## Matching a set mean nearest-neighbour distance among crystals that contain nickel

Goal: find which of 9 crystals that contain nickel has a mean nearest-neighbour distance of 2.37 Å, within 0.02 Å. The mean nearest-neighbour distance is calculated for one candidate at a time with MACE-MPA-0 in MACE 0.3.16.

The table gives the mean atomic mass of each candidate, known in advance.

<table>
<tr><th>candidate</th><th>structure</th><th>mean atomic mass (u)</th></tr>
<tr><td>NiPdSiGe</td><td>Pmc2_1</td><td>66.46</td></tr>
<tr><td>Ni6IrRuSi8</td><td>Pm</td><td>54.38</td></tr>
<tr><td>MnCoNiRu</td><td>Pmmm</td><td>68.41</td></tr>
<tr><td>Ni3Sb</td><td>Pmmn</td><td>74.46</td></tr>
<tr><td>TiInNi2</td><td>Heusler</td><td>70.02</td></tr>
<tr><td>FeNiP</td><td>P-62m</td><td>48.50</td></tr>
<tr><td>Ti2NiCN2</td><td>P3m1</td><td>32.41</td></tr>
<tr><td>CoNi2IrSi8</td><td>R-3m</td><td>49.43</td></tr>
<tr><td>TiNi2Sn</td><td>Heusler</td><td>70.99</td></tr>
</table>

The choice follows earlier results for crystals that contain nickel: those with a higher mean atomic mass mostly have a larger mean nearest-neighbour distance as well.

1. First candidate: CoNi2IrSi8, with a mean nearest-neighbour distance of 2.34 Å.
2. To raise the result, the next crystal has a higher mean atomic mass: Ni6IrRuSi8, at 54.38 u. Its calculation gives 2.31 Å.
3. Contrary to the rule of thumb, Ni6IrRuSi8 moved away from the target, so the mean atomic mass is not all that matters. The search continues. Since the value is too low, NiPdSiGe is tried next for its higher mean atomic mass of 66.46 u. It gives 2.37 Å.

That matches the target of 2.37 Å within the tolerance. Search done after three runs.